Finding the thickness of a film with (10-10) faces that gives ZnNiSn2 (P-3m1) a chosen density of states near the Fermi level

Using PBE in VASP, we look for the thickness of a film with (10-10) faces at which ZnNiSn2 (P-3m1) has a density of states near the Fermi level of 0.477 states/eV per atom, give or take 0.005 states/eV per atom. The available settings are 3.7, 7.3, 11 and 14.7 Å. Calculations at any other setting cannot be requested.

Our first setting is 14.7 Å. The result is 0.466 states/eV per atom. The first run used the setting at one end of the available range, and its result was too low. That leaves only the settings on one side, so the workflow moves on to 11 Å, which gives 0.478 states/eV per atom. That is close enough to 0.477 states/eV per atom to fall within the tolerance, and the search stops after two runs.